Volume per atom of TiNbMo2 (Imm2) as a function of biaxial strain in the (001) plane

We want the biaxial strain in the (001) plane at which TiNbMo2 (Imm2) has a volume per atom of 16.20 Å³, with a tolerance of 0.02 Å³. Each run is a PBE calculation in the unnamed code. Only the following settings can be used in a run: -2.25, -1.5, -0.75 and 0 %.

At 0 %, the first run gives 16.44 Å³.

At this point the result is too high. It is known that stretching a crystal usually gives it more volume. Applying this, the next setting is -1.5 %, and the run gives 16.19 Å³. This lies within the tolerance around the target, and the search is complete after two runs.